Which of 16 crystals of two elements has a minimum direct gap of 2.41 eV, to within 0.20 eV? We calculate the minimum direct gap for one candidate at a time, using G0W0@PBEsol in VASP 6.6.1. The crystal structures used here had been relaxed beforehand with another method, PBEsol.

We begin with the mean atomic mass, already known for each candidate and collected in the table.

| candidate | structure | mean atomic mass (u) |
|---|---|---|
| PbS | rock salt | 119.63 |
| InI | Cmcm | 120.86 |
| SnO2 | Fd-3m | 50.24 |
| Si2Ge | C2/m | 42.93 |
| AlF3 | R-3c | 20.99 |
| CaSe | rock salt | 59.52 |
| Li3As | Fm-3m | 23.94 |
| SiO2 | fluorite | 20.03 |
| IrF3 | R-3c | 62.30 |
| RuSe2 | Pnnm | 86.34 |
| Rb2Te | antifluorite | 99.51 |
| MgO | rock salt | 20.15 |
| MgS | rock salt | 28.18 |
| ZrO2 | I4_1/amd | 41.07 |
| Al2S3 | R-3c | 30.03 |
| SiSe2 | P3_121 | 62.01 |

For crystals of two elements, earlier results indicate that mean atomic mass and minimum direct gap mostly run against each other. A higher mean atomic mass tends to mean a smaller value of minimum direct gap, and we let this steer the search.

Beginning with Li3As, we find 3.28 eV.

This is too high, so we turn to a crystal with a higher mean atomic mass: Al2S3, whose mean atomic mass is 30.03 u. It gives 3.83 eV.

The result for Al2S3 moved away from the target, against the rule of thumb, so the mean atomic mass is not all that counts. We continue the search. Since the result is too high, we choose SnO2, whose mean atomic mass of 50.24 u is higher. The calculation gives 3.75 eV.

We are above the target and therefore move to a higher mean atomic mass. For IrF3, at 62.30 u, we find 2.59 eV.

This is the crystal we were looking for, and it took four runs to find it.